The question is which biaxial strain in the (001) plane brings the mean nearest-neighbour distance of Ga3InAs4 (Amm2) to 2.513 Å, within 0.002 Å. Each run uses PBEsol in VASP 6.6.1. Available settings for runs: 0, +1.5, +3 and +4.5 %, and none in between.

Run one: 0 %, with 2.474 Å. So far the result is too low, and stretching a crystal usually moves its atoms apart. The search therefore moves to +1.5 %: 2.487 Å. The last two runs, joined by a straight line, point to about +4.5 %. +4.5 % is the closest available and gives 2.512 Å. This is within tolerance of the target, 2.513 Å, and the search ends after three runs.

The runs above, in sequence:

| strain (%) | mean nearest-neighbour distance (Å) |
|---|---|
| 0 | 2.474 |
| 1.5 | 2.487 |
| 4.5 | 2.512 |